The target is an in-plane stress of -12.39 GPa ± 1.00 GPa for Sc3InN4 (Cmmm). The biaxial strain in the (001) plane is varied and each setting is evaluated with LDA in SIESTA. Calculations are available only at the following settings: -2.4, -1.2, +1.2 and +2.4 %.

The first run, at +2.4 %, gives 10.68 GPa. The result so far is too high. Given that more stretching needs more tensile stress, -1.2 % is chosen next and yields -5.78 GPa. From a straight line through the last two runs, the target lies at about -2.6 %. The run at -2.4 %, the closest available setting, gives -12.17 GPa. With this result inside the tolerance, the search concludes after three runs.

The runs, in chronological order, are summarized in the following table.

| strain (%) | in-plane stress (GPa) |
|---|---|
| 2.4 | 10.68 |
| -1.2 | -5.78 |
| -2.4 | -12.17 |